We are looking for a crystal among 17 films with (11-20) faces whose ionisation energy is 6.57 eV, to within 0.10 eV. Each candidate is calculated with PBE in Quantum ESPRESSO, one after the other. The crystal structures were relaxed beforehand with PBEsol, a different method from the one used for these values. The table below lists the band gap of each candidate, taken from earlier calculations.

```
candidate          crystal structure                    film  band gap (eV)
CaPbTe2(11-20)                     –  9 Å, Te at the surface            1.4
CsK3Tl2Br6(11-20)                  –  7 Å, Tl at the surface            3.4
BN(11-20)                   wurtzite                   7.6 Å            4.0
LaAlH6(11-20)                   R-3m                   9.7 Å            2.1
NaBiS2(11-20)                   R-3m                   8.1 Å            1.8
In2AsP(11-20)                   P3m1                   8.4 Å            1.3
Cd2TeSe(11-20)                  P3m1                  13.3 Å            1.2
Mg2TeSe(11-20)                     –  9 Å, Se at the surface            2.7
TlBiTeSe(11-20)                  R3m                   8.7 Å            0.9
YAlN2(11-20)                    P3m1                   6.9 Å            1.6
BaSrI2F2(11-20)                 R-3m                   8.5 Å            3.4
Mg2AsI(11-20)                    R3m                  11.0 Å            1.3
AlGaPN(11-20)                      –   8 Å, N at the surface            0.2
Cs2HF(11-20)                    R-3m                   8.6 Å            2.3
InAlN2(11-20)                    R3m                   9.9 Å            0.9
Mg2TeS(11-20)                      –   9 Å, S at the surface            2.8
Si5Sn(11-20)                    P3m1         4.0 Å, H-capped            2.1
```

Among films with (11-20) faces, a larger band gap has mostly gone together with a higher ionisation energy in earlier results. That trend helps decide which candidate to try next.

The search begins with LaAlH6(11-20), with an ionisation energy of 5.28 eV. The result is below the target, which points to a crystal with a larger band gap. Next is CsK3Tl2Br6(11-20) (3.4 eV), giving 5.66 eV. Since the value is too low, we picked BN(11-20), which has a larger band gap of 4.0 eV. The result is 6.63 eV. This crystal meets the target within the tolerance, so no further candidates were needed after three runs.